Which of these 10 point defects in crystals that contain vanadium has a substitution energy of 0.74 eV, within 0.10 eV? We find out by running r2SCAN in the unnamed code on one candidate at a time.

Here is the distance to the site's neighbours for each candidate, taken from earlier calculations.

| candidate | crystal structure | defect | mean distance to neighbours (Å) |
|---|---|---|---|
| HfV2 | cubic Laves | W-doped, cell of 24 atoms | 2.60 |
| V3Si | Pm-3n | Fe-doped, cell of 32 atoms | 2.70 |
| VRuN | I-4m2 | Se-doped, cell of 30 atoms | 2.39 |
| V5Mo | P-3m1 | W-doped, cell of 36 atoms | 2.62 |
| TiV3Al2C2 | P3m1 | Ge-doped, cell of 32 atoms | 2.81 |
| V2O3 | R-3c | Sn-doped, cell of 40 atoms | 2.07 |
| VIr3 | Cu3Au type | Co-doped, cell of 32 atoms | 2.65 |
| V2AuPdS4 | P-3m1 | Mn-doped, cell of 32 atoms | 2.30 |
| VB2 | P6/mmm | Ta-doped, cell of 24 atoms | 2.34 |
| V5S4 | I4/m | Se-doped, cell of 27 atoms | 2.50 |

If we look at earlier results for point defects in crystals that contain vanadium, a larger distance to the site's neighbours mostly comes with a lower substitution energy. We choose the next candidate with that in mind.

We start with W-doped V5Mo, and its substitution energy comes out at −0.13 eV. That is too low, so we pick a crystal with a smaller distance to the site's neighbours: Se-doped VRuN, at 2.39 Å, which gives 2.84 eV. A straight line through the last two results puts the target at a distance to the site's neighbours of about 2.55 Å. Of the crystals left, Se-doped V5S4 comes nearest, at 2.50 Å, and gives 0.82 eV. Here we find it: this is the crystal we are after.